This section searches for the biaxial strain in its plane at which MoO2 (single layer) has a band gap of 0.633 eV, within 0.040 eV. The runs use PBEsol in the unnamed plane-wave code. The data set covers 0, +1, +2 and +4 % and no intermediate settings.

The search opens with a run at 0 %, which gives 0.995 eV. With the first run at an extreme setting and a result above the target, there is no room to go further out. The search continues with +1 % and obtains 0.765 eV.

Following a straight line through the last two points, the target should be reached near +1.6 %. At +2 %, the closest available setting, the result is 0.556 eV. Although the target of 0.633 eV lies between the results for +1 % and +2 %, no available setting reaches it within the tolerance. These two settings are neighbours. The closest result belongs to +2 %, at 0.556 eV, and interpolating linearly gives about +1.6 % for the target.

For reference, the runs described above appear in the following table in the sequence in which they were performed.

| strain (%) | band gap (eV) |
|---|---|
| 0 | 0.995 |
| 1 | 0.765 |
| 2 | 0.556 |